This search looks among 14 crystals that contain indium for a band gap of 0.577 eV within 0.080 eV. Candidates are taken one by one, and each is calculated with LDA in SIESTA. The crystal structures used here had been relaxed beforehand with PBE. The table gives the known mean atomic mass of every candidate.

| candidate | mean atomic mass (u) |
|---|---|
| AlGaIn4P6 (Pm) | 61.8 |
| Hf2In2O7 (C2/m) | 63.5 |
| InTe (NiAs type) | 121.2 |
| Ga5In3As4N4 (P3m1) | 65.5 |
| In2GeTe2S2 (Imm2) | 88.8 |
| In8Ni3Ag (P422) | 100.2 |
| Al2GaInO6 (Cm) | 33.5 |
| ScIn3O6 (R3) | 48.5 |
| Sc4Al2InN7 (R3m) | 31.9 |
| Sc2InBN4 (I-4m2) | 33.9 |
| In2O3 (C2/m) | 55.5 |
| Al2GaInP2N2 (Pm) | 41.1 |
| NaYInAg (P4mm) | 83.6 |
| Al2InN3 (R3) | 35.1 |

For crystals that contain indium, earlier results suggest that the band gap is mostly smaller where the mean atomic mass is higher. We use this as a guide.

Starting with ScIn3O6, we obtain 1.853 eV. Since the result is above the target, the next candidate should have a higher mean atomic mass. We choose In2GeTe2S2 (88.8 u), which gives 0.000 eV. A linear estimate from the last two results places the target near a mean atomic mass of 76.3 u. The nearest remaining candidate is NaYInAg (83.6 u), which yields 0.000 eV. Because the last result is too low, the next choice is Ga5In3As4N4, a crystal with a lower mean atomic mass (65.5 u). It gives 0.000 eV. Since the result is below the target, the next candidate should have a lower mean atomic mass. We choose In2O3 (55.5 u), which gives 0.519 eV. This crystal meets the target within the tolerance, and no further candidates need to be checked.